The task in this entry is to find the share of Ba replaced by Sr at which the maximum zone-centre vibration frequency of BaClF (P4/nmm) comes to 287.25 cm⁻¹, with a tolerance of 2.00 cm⁻¹. I use PBE in Quantum ESPRESSO. Only the settings 0, 25, 50, 75 and 100 % are open to calculation.

The first run, at 100 %, gives 312.30 cm⁻¹.

I began at an extreme setting, and the value came out too high. That leaves the settings on a single side, and of these I take 75 % next. The result is 310.26 cm⁻¹.

The last step went the right way but not far enough, so I go on to 50 %. It gives 296.43 cm⁻¹.

Drawing a straight line through the two latest results, I expect the target at roughly 33 %. The nearest setting I can use is 25 %. It gives 287.03 cm⁻¹.

This result lies close enough to 287.25 cm⁻¹, and the search ends after four runs.